At which uniaxial strain along z does the volume per atom of SiC (P6_3mc) come to 10.28 Å³, within 0.01 Å³? This is determined below with LDA in the unnamed plane-wave code. The settings considered here are restricted to 0, +0.75, +1.5, +2.25 and +3 %.

At +0.75 %, a value of 10.21 Å³ is obtained.

It is known that stretching a crystal usually gives it more volume. With the current value too low, the calculation was therefore repeated at +1.5 %, which yielded 10.29 Å³. With this value, the target of 10.28 Å³ is met within the tolerance, so the search was ended after two runs.